Calculations with revPBE in SIESTA are used to find which of 8 crystals with the rock-salt structure has a density of states at the Fermi level of 0.561 states/eV per atom. Candidates are taken one by one, and a deviation of up to 0.010 states/eV per atom is accepted. Earlier calculations give the mean nearest-neighbour distance for each candidate, as listed below.

| candidate | mean nearest-neighbour distance (Å) |
|---|---|
| SiPb | 2.9663 |
| SiSn | 2.8585 |
| TiSi | 2.5635 |
| InSi | 2.8522 |
| NiS | 2.3762 |
| TaC | 2.2453 |
| NbC | 2.2503 |
| SiGe | 2.6525 |

Previous results for crystals with the rock-salt structure suggest a link: a larger mean nearest-neighbour distance mostly comes with a higher density of states at the Fermi level. The choice of candidates follows this. The first calculation, for NbC, gives 0.382 states/eV per atom. The value lies below the target, so the next candidate needs a larger mean nearest-neighbour distance. TiSi, with 2.5635 Å, gives 0.280 states/eV per atom. The value for TiSi moved the wrong way. The rule of thumb based on the mean nearest-neighbour distance is only a guide, and the search continues. Since the value is too low, SiSn is chosen next for its larger mean nearest-neighbour distance, 2.8585 Å. It gives 0.554 states/eV per atom. This crystal meets the target, which ends the search after three runs.